One candidate at a time, calculations with PBEsol in GPAW determine the volume per atom until one of 12 crystals of space group R-3m gives 22.239 Å³ within 0.900 Å³. The candidates and their known mean atomic masses are as follows.

```json
[
  {"candidate": "BaPbS2", "mean atomic mass (u)": 102.2},
  {"candidate": "SrZrAs2", "mean atomic mass (u)": 82.2},
  {"candidate": "Ba2PCl", "mean atomic mass (u)": 85.3},
  {"candidate": "Cd6AsP3", "mean atomic mass (u)": 84.2},
  {"candidate": "NaBiSe2", "mean atomic mass (u)": 97.5},
  {"candidate": "Al8C5", "mean atomic mass (u)": 21.2},
  {"candidate": "Ga", "mean atomic mass (u)": 69.7},
  {"candidate": "MgZrH6", "mean atomic mass (u)": 15.2},
  {"candidate": "NaAs3", "mean atomic mass (u)": 61.9},
  {"candidate": "TlPF6", "mean atomic mass (u)": 43.7},
  {"candidate": "Ba2PI", "mean atomic mass (u)": 108.1},
  {"candidate": "NaYSe2", "mean atomic mass (u)": 67.5}
]
```

Among crystals of space group R-3m, a higher mean atomic mass mostly goes with a larger volume per atom, according to earlier results. The search uses this to choose candidates. The search starts with Cd6AsP3, whose volume per atom comes out at 23.578 Å³. The result exceeds the target. The search moves to a lower mean atomic mass and takes SrZrAs2 (82.2 u), which gives 24.078 Å³. The step to SrZrAs2 goes the wrong way despite the rule of thumb. The mean atomic mass guides the search only roughly. Since the value lies above the target, the search picks Ga, whose mean atomic mass of 69.7 u is lower. It gives 21.964 Å³. This crystal is the one the search looks for, so the search stops here.